Finding a chosen minimum direct gap among crystals that contain phosphorus

Using GPAW 26.7.0 with HSE06@PBE, the minimum direct gap is calculated for one of 13 crystals that contain phosphorus after another, until one comes within 0.08 eV of 1.70 eV. All calculations start from structures that had already been relaxed with LDA.

To guide the choice, the mean atomic mass is known for all candidates:

| candidate | structure | mean atomic mass (u) |
|---|---|---|
| Na3PS4 | P-42_1c | 28.5 |
| GaPO4 | P3_121 | 27.4 |
| YZn3As2P | P-6m2 | 66.6 |
| GaInP2 | Pmn2_1 | 61.6 |
| AlGa6InAs6P2 | Cm | 67.0 |
| B6Sb5P | P3m1 | 58.7 |
| GaBP2 | R3m | 35.6 |
| AlGaIn2As2P2 | Pmm2 | 67.3 |
| ZnSnP2 | I-42d | 61.5 |
| GaIn2AsP2 | P3m1 | 72.7 |
| In4AsP3 | Pmm2 | 78.4 |
| Al3AsP2 | I-4m2 | 36.3 |
| Al3As2P | P3m1 | 43.6 |

As a guide, earlier results show that crystals that contain phosphorus with a higher mean atomic mass mostly have a smaller minimum direct gap.

The first candidate is GaIn2AsP2, and its minimum direct gap comes out as 1.23 eV. Since the result is below the target, a crystal with a lower mean atomic mass comes next. AlGaIn2As2P2, at 67.3 u, gives 1.66 eV. This is the crystal that was being looked for, so the search ends here.